I want the share of Ge replaced by Sn that brings the mean nearest-neighbour distance of Ni2Pd4Ge3 (Amm2) to 2.563 Å, within 0.030 Å, and I find it through optB88-vdW calculations in SIESTA. The workflow only runs at a fixed set of settings, so I can choose among 0, 33.3, 66.7 and 100 % and no other values.

The first run, at 66.7 %, gives 2.511 Å. That is too low, and one run does not tell me which way to go, so I make a second run at 33.3 %. It gives 2.508 Å. The direction was wrong, so the next run is at 100 %, on the other side. It yields 2.644 Å. This search found no setting within the tolerance. The target, 2.563 Å, lies between the results of the neighbours 66.7 % and 100 %. I keep 66.7 % as the closest, with 2.511 Å, and a linear estimate between the two gives about 80 %.